Matching a given mean nearest-neighbour distance among crystals of space group Cmcm

The mean nearest-neighbour distance of 13 crystals of space group Cmcm is calculated one candidate at a time, with PBEsol in VASP 6.6.1, until one comes within 0.0500 Å of 1.7115 Å.

The following table gives the known mean atomic mass of every candidate.

| candidate | mean atomic mass (u) |
|---|---|
| K2TeOF4 | 37.22 |
| SiGe3 | 61.49 |
| Sr2AuN | 96.55 |
| SrScCuS3 | 48.72 |
| MgZr2O5 | 35.84 |
| NaBr | 51.45 |
| Sr2AuC | 96.06 |
| NbB | 51.86 |
| NaH2ClO | 15.29 |
| Ta2AlC3 | 70.82 |
| GeH4 | 15.33 |
| Y2HfO5 | 54.54 |
| TaCuO3 | 58.50 |

The choice was guided by a trend found in earlier results for crystals of space group Cmcm: where the mean atomic mass is higher, the mean nearest-neighbour distance is mostly larger as well.

1. Y2HfO5 is calculated first and gives 2.1010 Å.
2. The result lies above the target, so MgZr2O5, whose mean atomic mass is lower at 35.84 u, is calculated next. It yields 2.0240 Å.
3. This result is too high, so a crystal with a lower mean atomic mass is taken next: GeH4, with 15.33 u. It gives 1.0693 Å.

The search ended without a result. On the evidence of the computed values and the rule that guided the selection, the sought crystal would have a mean atomic mass between 15.33 u and 35.84 u, but none of the remaining untried candidates falls within that range. The closest value obtained was that of MgZr2O5, at 2.0240 Å.